To find which of 11 crystals of space group Cm that contain sulfur had a formation energy of −0.278 eV/atom (tolerance 0.030 eV/atom), I calculated the formation energy candidate by candidate using the unnamed code with PBEsol. Each candidate's mean atomic mass was known in advance and is given here.

```
candidate      mean atomic mass (u)
Zn3HgTeS3                      77.6
Ge3TeSeS                       76.1
Cu2HgSiTeSeS2                  78.3
Cs4Cr2S5                       72.4
TiNb2VS8                       45.1
CaCu2SnSe3S                    69.4
CdAg2PbTeS3                    94.9
Mg2ZnHgTeS3                    67.3
Cs4Ti2S5                       71.6
Cd8Te6SeS                     111.0
Zn3Ga3Sb2AsS3                  68.3
```

Earlier results for crystals of space group Cm that contain sulfur showed that those with a higher mean atomic mass mostly had a higher formation energy, so I used that to guide the choice.

The first candidate was TiNb2VS8, and its formation energy came out as −0.926 eV/atom. Too low, so I moved to a higher mean atomic mass and tried Cu2HgSiTeSeS2, whose mean atomic mass is 78.3 u. The result was −0.285 eV/atom. That matched the target of −0.278 eV/atom within the tolerance, which made this crystal the answer.